Calculations with PET-OMat-S in UPET 0.3.1 are used to find, among 12 crystals of three elements, a crystal whose Young's modulus equals 241.5 GPa to within 10.0 GPa. Only one candidate is calculated at a time.

The volume per atom of each candidate, known from earlier calculations, is listed in the following table.

| candidate | structure | volume per atom (Å³) |
|---|---|---|
| Fe2NiW2 | Cmmm | 12.75 |
| Pd2SiGe | P2_1/m | 15.89 |
| ZrWN2 | P-3m1 | 11.18 |
| HfNbN2 | P-3m1 | 11.28 |
| Fe2CoCu | P2/m | 11.50 |
| AlNi2Cu2 | R-3m | 11.86 |
| Al5NiCu4 | C2/m | 13.71 |
| NbVO4 | I4_1md | 11.65 |
| Al5As2N3 | I-4m2 | 14.73 |
| Ni2BC | C2/m | 8.23 |
| CoNi2B3 | Amm2 | 7.95 |
| Al10CuW | R-3 | 15.69 |

Candidates were chosen with reference to earlier results for crystals of three elements, which show that a larger volume per atom mostly goes with a lower Young's modulus.

The search is started with ZrWN2, which gives 476.3 GPa.

A crystal with a larger volume per atom is required because the result lies above the target. Pd2SiGe, with a volume per atom of 15.89 Å³, is calculated next and gives 122.0 GPa.

Assuming a linear relation between the last two points, the target corresponds to a volume per atom of roughly 14.30 Å³. Among the candidates left, Al5As2N3 is closest at 14.73 Å³, and it yields 130.6 GPa.

A crystal with a smaller volume per atom is required because the result lies below the target. Fe2NiW2, with a volume per atom of 12.75 Å³, is calculated next and gives 235.2 GPa.

This crystal is thus the one sought, and no further candidates were calculated. In total, four runs were made.